Question: at which biaxial strain in the (0001) plane does the strain normal to the plane of SiO2 (P3_221) reach 1.03 %, within 0.10 %? Answered by calculations with Vashishta in LAMMPS 22 Jul 2025. The admissible settings are -1.6, -0.8, +0.8 and +1.6 %, and no others.

Starting at +0.8 %: −0.45 %.

The value so far is too low. Since a crystal that is stretched in a plane usually gets thinner across it, the next setting is −1.6 %, on the side this indicates. It gives 1.00 %. The result lies within the tolerance around the target 1.03 %. The search stops after two runs.